Among 12 crystals of two elements, I searched for a product of resistivity and mean free path of 8.36 ×10⁻¹⁶ Ω m² within 0.40 ×10⁻¹⁶ Ω m², running PBE in VASP for one candidate at a time. The volume per atom of each candidate is known from earlier calculations:

| candidate | structure | volume per atom (Å³) |
|---|---|---|
| Ca3La | Cu3Au type | 41.414 |
| Cu3Pt | Cu3Au type | 12.974 |
| ZrHf | P-6m2 | 22.915 |
| NbW | CsCl type | 16.983 |
| CoAu3 | Cu3Au type | 16.640 |
| NiRu | P3m1 | 12.536 |
| LiAu | NiAs type | 18.988 |
| Al3Cu | P-3m1 | 15.168 |
| W4Mo | I4/mmm | 16.091 |
| Ni2Pt | Immm | 12.626 |
| W4Mo | I4/m | 16.094 |
| TiAu4 | I4/m | 17.326 |

Earlier results for crystals of two elements show that those with a larger volume per atom mostly have a larger product of resistivity and mean free path. That guides the choice here. I started with Ni2Pt. Result: 5.37 ×10⁻¹⁶ Ω m². Too low. Moving to a larger volume per atom, I ran CoAu3 (volume per atom 16.640 Å³) and got 9.37 ×10⁻¹⁶ Ω m². A straight line through the last two results puts the target at a volume per atom of about 15.626 Å³. The closest remaining candidate is Al3Cu (15.168 Å³), which gives 7.46 ×10⁻¹⁶ Ω m². Too low, so next a crystal with a larger volume per atom: W4Mo (I4/m) (16.094 Å³), which gives 8.28 ×10⁻¹⁶ Ω m². That is close enough to 8.36 ×10⁻¹⁶ Ω m² to be within the tolerance, so this crystal is the one sought.